At what strain along [001] under uniaxial stress does the volume per atom of Sr2PdO3 (Immm) come to 14.981 Å³ (within 0.010 Å³)? To find out, we ran PET-OMat-S+D3(BJ) calculations in UPET. Only a fixed set of settings is available for runs, namely -1, 0, +1 and +2 %.

Starting at 0 %, we get 15.058 Å³. We know that stretching a crystal usually gives it more volume. With the current value too high, that points toward −1 %, which comes out at 14.982 Å³. This is close enough to the target of 14.981 Å³, which ends the search after two runs.